## Screening crystals of space group R3 for a target formation energy

The task is to find, among 10 crystals of space group R3, one with a formation energy of −1.1200 eV/atom to within 0.1000 eV/atom. I run PBE in CP2K for one candidate after another.

From earlier calculations I already have the volume per atom for every candidate:

```
candidate    volume per atom (Å³)
KLiTa2O6                     12.7
Mg2HfSiO6                    10.3
LiTaNbHO6                     9.9
MgCdGe2O6                    11.1
AlB5N6                        6.7
ScAlGaInSe6                  23.8
Sc2AlRuO6                    10.7
NbAg2BiO6                    14.4
Pd4TeS7                      18.9
AlIn5N6                      15.2
```

I choose the next candidate using a trend seen earlier for crystals of space group R3: where the volume per atom is larger, the formation energy is mostly higher as well. I start with MgCdGe2O6, which gives −1.6785 eV/atom. Since this falls short, the next candidate should have a larger volume per atom. I choose NbAg2BiO6, at 14.4 Å³, and get −1.1378 eV/atom. With this crystal the search is complete after two runs.